Which pressure gives GeBiSbS4 (I-4m2) a lattice parameter a of 5.337 Å, within 0.007 Å? To find out, we calculate the lattice parameter a with PBEsol in VASP 6.6.1 at several settings. Only the settings 0, 2, 4, 6 and 8 GPa are open to calculation, and no values in between can be tried.

Our first calculation is made at 0 GPa. It gives 5.483 Å.

So far the value is too high. Physics gives a clear hint here: pressure usually shortens the lattice parameters. Following that hint, we move to 2 GPa and obtain 5.435 Å.

A linear estimate from the last two runs puts the target near 6.1 GPa. The nearest setting we can use is 6 GPa, and it gives 5.353 Å.

Since we are closer but not yet there, the next run goes further, to 8 GPa. It gives 5.318 Å.

Linear interpolation between 6 GPa and 8 GPa suggests the target of 5.337 Å would be reached at about 6.9 GPa, but that is not one of the available settings. Neither 6 GPa nor 8 GPa lands within the tolerance. The closer one is 6 GPa, which gives 5.353 Å.

The following table summarizes each run described so far, keeping the order in which they were made.

<table>
<tr><th>pressure (GPa)</th><th>a (Å)</th></tr>
<tr><td>0</td><td>5.483</td></tr>
<tr><td>2</td><td>5.435</td></tr>
<tr><td>6</td><td>5.353</td></tr>
<tr><td>8</td><td>5.318</td></tr>
</table>